### Determination of the share of Ba replaced by Sr at which BaS (rock salt) attains a specified Poisson's ratio

The aim is to find the share of Ba replaced by Sr at which BaS (rock salt) has a Poisson's ratio of 0.274, to within 0.002. Calculations were performed with PET-OMAD-S using UPET 0.3.1. Calculations are available only at the following settings: 0, 25, 75 and 100 %.

The search begins at 100 %, where the result is 0.241.

A value that is too low at the outermost setting leaves only one direction open. This was the outcome of the first run, and the search continued with 25 %, which gave 0.260.

The direction was correct, but the target was not yet reached. At 0 %, the result is 0.274.

As the result falls within the tolerance, the search is complete.